Screening films that contain tin by surface energy

The task is to find, among 11 films that contain tin, the one with a surface energy of 1.09 J/m² within 0.03 J/m². Calculations with r2SCAN in the unnamed code treat the candidates one by one. For each candidate, the mean nearest-neighbour distance is already known from earlier calculations:

```
candidate       crystal structure    film  mean nearest-neighbour distance (Å)
Ba2SnPbO6(100)               I4/m  11.8 Å                                 2.17
Sr2SnBiP2(110)               P4mm   6.3 Å                                 2.68
Cu3AuSn4(010)                C2/m  10.7 Å                                 2.59
InSn(10-10)             NiAs type  15.9 Å                                 3.04
CuAgSn(001)                I4/mmm  19.2 Å                                 2.71
LiNi2Sn(110)              Heusler   8.5 Å                                 2.50
CaSnO3(11-20)                 R-3  11.0 Å                                 2.08
AuPdSn8(100)                 C222   9.9 Å                                 2.74
Ni3Sn2(001)                  Pnma   8.2 Å                                 2.50
ZrPtSn(110)          half-Heusler   9.1 Å                                 2.68
CuAg2Sn(100)               Pmn2_1   4.6 Å                                 2.75
```

Earlier results for films that contain tin show that those with a larger mean nearest-neighbour distance mostly have a lower surface energy. This guides the choice of candidates. A calculation for CuAgSn(001), the first candidate, gives a surface energy of 0.52 J/m². That is too low, so the next candidate has a smaller mean nearest-neighbour distance: LiNi2Sn(110), with a mean nearest-neighbour distance of 2.50 Å. It gives 1.07 J/m². The crystal therefore fits the target, which ends the search.